The aim is to find the biaxial strain in its plane at which the film height of ZnCd2Cl6 (single layer) reaches 2.67 Å, within 0.01 Å. This is determined by a series of LDA calculations in GPAW. Calculations are available only at the following settings: 0, +1.2, +2.4 and +3.6 %.

The first run, at 0 %, gives 2.80 Å. The first run used the extreme setting, and the value it gave is too high. Only settings on one side of the range remain, so +1.2 % is tried next. It gives 2.75 Å. The last two results, joined by a straight line, point to about +3.1 %. Calculation at the nearest available setting, +3.6 %, returns 2.67 Å. This is within the tolerance around the target, and no further runs are needed. The search required three runs in total.